This report tracks a search for the biaxial strain in the (001) plane that brings the volume per atom of AlRu (CsCl type) to 13.322 Å³ within 0.030 Å³, using CHGNet 0.3.0 in the chgnet package. Calculations can be run at -3, -1.5, 0, +1.5 and +3 % and at no other settings.

The first run, at +1.5 %, gives 13.641 Å³.
So far the result is too high, and stretching a crystal usually gives it more volume. The search therefore moves to 0 %, giving 13.482 Å³.
The last two runs, joined by a straight line, point to about -1.5 %. The nearest setting available is -1.5 %, which gives 13.331 Å³.
That lies within tolerance of the target of 13.322 Å³. The search ends after three runs.